There are 13 films with (10-10) faces to choose from. We want one with a surface energy of 1.063 J/m², give or take 0.090 J/m². Each candidate is calculated in turn with PBEsol in VASP 6.6.1.

For each candidate, the mean nearest-neighbour distance comes from earlier calculations. They are listed here.

```
candidate,crystal structure,film,mean nearest-neighbour distance (Å)
YAuO2(10-10),P6_3/mmc,6.1 Å,2.0389
Pd2As(10-10),P-62m,11.6 Å,2.4720
CuBi(10-10),NiAs type,11.3 Å,2.6273
CoNi(10-10),R-3m,4.9 Å,2.3746
MgTe(10-10),wurtzite,15.8 Å,2.7510
InP(10-10),wurtzite,3.6 Å,2.4858
NbN(10-10),NiAs type,12.8 Å,2.1587
GaSb(10-10),wurtzite,11.2 Å,2.6188
TaMoN2(10-10),P-3m1,5.0 Å,2.1082
RhB(10-10),NiAs type,8.7 Å,2.0808
Na2MgSn(10-10),P6_3/mmc,4.3 Å,2.8540
Al2PN(10-10),R-3m,3.6 Å,2.0486
Ti2InN3(10-10),P-3m1,10.6 Å,1.9859
```

Among films with (10-10) faces, a larger mean nearest-neighbour distance mostly goes with a lower surface energy, according to earlier results. The search uses this to pick the next candidate.

For GaSb(10-10), the first candidate, the surface energy is 0.475 J/m². That falls short. Next is Pd2As(10-10), whose mean nearest-neighbour distance is smaller at 2.4720 Å. The calculation yields 1.008 J/m². That matches the target of 1.063 J/m². The search ends here, after two runs.